A minimum direct gap of 6.454 eV is wanted, within 0.200 eV. The candidates are 13 crystals of four elements. Each is calculated in turn, with mBJ in VASP. Before these calculations, the structures had been relaxed with r2SCAN. Known values of mean atomic mass are given for all candidates in the following table.

| candidate | structure | mean atomic mass (u) |
|---|---|---|
| BeAl2SiAs4 | I-42m | 48.84 |
| AlGa4In3N8 | Pm | 47.65 |
| Sc3Al2InN6 | Pmm2 | 32.31 |
| Y2GaInO6 | R3 | 45.83 |
| Tl2AgBiCl6 | Fm-3m | 93.83 |
| Mg4SiGeO8 | P3m1 | 23.28 |
| MgScGaO4 | R3m | 29.00 |
| Zn3CdTe2Se2 | Pm | 90.21 |
| La2ScAlSe6 | P4/mmm | 82.36 |
| LuYAl2O6 | I-42m | 41.38 |
| LaAl2BiO6 | P-3m1 | 49.78 |
| MgGe2SnO7 | C2 | 36.39 |
| K2NaAlF6 | Fm-3m | 24.22 |

Among crystals of four elements, a higher mean atomic mass has mostly been found together with a smaller minimum direct gap. The choice of candidates is guided by this.

The first candidate is MgGe2SnO7. Its minimum direct gap comes out as 4.748 eV. This is too low. So a crystal with a lower mean atomic mass is taken next: Mg4SiGeO8, with 23.28 u. It gives 6.387 eV. With this crystal, the search is complete after two runs.